**Which strain along [11-20] under uniaxial stress gives Sc3GaN4 (R-3m) the wanted volume per atom**

Goal: find the strain along [11-20] under uniaxial stress at which the volume per atom of Sc3GaN4 (R-3m) reaches 10.78 Å³, within 0.01 Å³. Calculations with PBEsol in VASP are used to answer this. Available settings for the runs: 0, +0.75, +1.5 and +2.25 %, and no others.

At 0 %, the first calculation returns 10.74 Å³. Because stretching a crystal usually gives it more volume, a value that is too low means stepping toward +0.75 %. Result: 10.79 Å³. Close enough to 10.78 Å³. Done after two runs.